At what biaxial strain in its plane does the minimum direct gap of Li4I2O (single layer) come to 4.46 eV, within 0.01 eV? To answer this, we carried out LDA calculations with PySCF. The crystal structures used here had been relaxed beforehand with PBEsol. The setting can take only the values 0, +0.75, +1.5 and +2.25 %, and no other values were available for the calculations.

We started at 0 %, which gives 4.64 eV. Because the first run was made at an extreme setting and its value came out too high, the search can move in one direction only. With +0.75 %, the result is 4.58 eV. Fitting a straight line to the last two points gives an estimate of about +2.25 %. The next run is at the nearest available setting, +2.25 %, and gives 4.46 eV. With this, the target of 4.46 eV is met within the tolerance, and the search is finished after three runs.